### Setting the lattice parameter a of LiZnP (half-Heusler) through the pressure

We determine the pressure for which the lattice parameter a of LiZnP (half-Heusler) comes to 5.7436 Å, within 0.0100 Å, by a sequence of calculations with PET-OMat-S in UPET 0.3.1. At settings other than 0, 4, 8 and 12 GPa, no runs could be done.

A first run is made at 12 GPa. It gives 5.4843 Å. It is known that pressure usually shortens the lattice parameters. With the current value too low, the search therefore moves to 8 GPa, where the result is 5.5551 Å. A straight line through the last two runs reaches the target at about −2.6 GPa. The nearest available setting is 0 GPa, which gives 5.7501 Å. The deviation from the target is now within the tolerance, and the search is concluded.